Which crystal has a band gap of 1.74 eV, within 0.08 eV? There are 13 crystals that contain scandium to choose from. We calculate the band gap for one at a time, with optPBE-vdW in VASP. From earlier calculations, each candidate has a known formation energy. The table gives them.

```
candidate    structure  formation energy (eV/atom)
Ca2ScBiO6          R-3                     −2.6584
Ba2ScBiO6          R-3                     −2.6809
ScInGe2Te5        P3m1                     −0.4383
LaScAu2O4         C2/m                     −2.3620
ScGe2SbTe5        P3m1                     −0.4148
ScGe2BiSe5         R3m                     −0.6761
Y3ScS4           Pm-3m                     −2.1282
Sc2InCu3O6        C2/m                     −2.1416
ScMn3S4           R-3m                     −1.0172
Sc3AgAs2Te2      P-4m2                     −0.8046
Sc2TeSe2           R3m                     −1.5414
Sr2ScBiO6          R-3                     −2.6743
ScIn2Cu3O6        C2/m                     −1.7114
```

Earlier results for crystals that contain scandium show that those with a higher formation energy mostly have a smaller band gap. We use this to choose the next candidate.

The search begins with ScInGe2Te5, which gives 0.00 eV. We are too low. A crystal with a lower formation energy should help. Sc2InCu3O6 has −2.1416 eV/atom and gives 1.74 eV. The search ends here, since this crystal is the one we looked for.